Here we have 9 films that contain aluminium, and we want the one whose electron affinity is 3.291 eV, give or take 0.100 eV. The electron affinity of each candidate gets calculated with PBE+D3(BJ) in CP2K 2026.2, one after the other. Before any of these calculations, the crystal structures had been relaxed with LDA, which is another method. Earlier calculations have the band gap for all the candidates, listed below.

| candidate | crystal structure | film | band gap (eV) |
|---|---|---|---|
| Al3GaO6(0001) | – | 9 Å, Ga at the surface | 4.03 |
| Al2O3(0001) | – | 9 Å, Al at the surface | 4.95 |
| AlN(110) | zinc blende | 4.6 Å | 1.69 |
| GaAlAs2(010) | Cm | 6.0 Å | 0.92 |
| LuAl3O6(0001) | – | 9 Å, Lu at the surface | 1.21 |
| Al4C3(11-20) | R-3m | 6.6 Å | 1.41 |
| Al3GaSbAs3(010) | Cm | 8.1 Å | 0.94 |
| Al3InO6(0001) | – | 9 Å, In at the surface | 1.99 |
| La2AlGaO6(11-20) | R-3 | 8.1 Å | 3.34 |

We can lean on earlier results here. For films that contain aluminium, a larger band gap mostly comes with a smaller electron affinity.

We start with GaAlAs2(010), whose electron affinity comes out as 4.322 eV. The value is too high. A crystal with a larger band gap is taken next, Al3InO6(0001) (1.99 eV), and gives 2.327 eV. Taking a straight line through the last two results, the target lands at a band gap near 1.47 eV, so we try Al4C3(11-20), at 1.41 eV, and get 3.215 eV. That matches 3.291 eV, so the search ends here after three runs.